Among 12 crystals with the antifluorite structure, one is sought whose minimum optical phonon frequency equals 127.59 cm⁻¹ within 7.00 cm⁻¹. The candidates are calculated one after the other with PBEsol in Quantum ESPRESSO 7.5. Earlier calculations give the following values of mean nearest-neighbour distance for the candidates.

| candidate | mean nearest-neighbour distance (Å) |
|---|---|
| Ir2P | 2.396 |
| Rb2O | 2.896 |
| Rb2Te | 3.651 |
| Mg2Si | 2.738 |
| Rb2Se | 3.442 |
| K2S | 3.165 |
| Co2P | 2.205 |
| Hf2Ni | 2.654 |
| Rb2S | 3.310 |
| In2Pd | 2.748 |
| In2Au | 2.829 |
| V2Co | 2.371 |

Among crystals with the antifluorite structure, the minimum optical phonon frequency has in earlier results mostly fallen as the mean nearest-neighbour distance rises, and the search is guided accordingly.

Starting with V2Co, the calculated minimum optical phonon frequency is 218.48 cm⁻¹.

Since the value is too high, a candidate with a larger mean nearest-neighbour distance is chosen, namely In2Au (2.829 Å). The calculation gives 117.19 cm⁻¹.

The last two results, joined by a straight line, point to a mean nearest-neighbour distance of about 2.782 Å. The nearest candidate left is In2Pd (2.748 Å), which gives 131.48 cm⁻¹.

This crystal therefore satisfies the condition, and the search ends after three runs.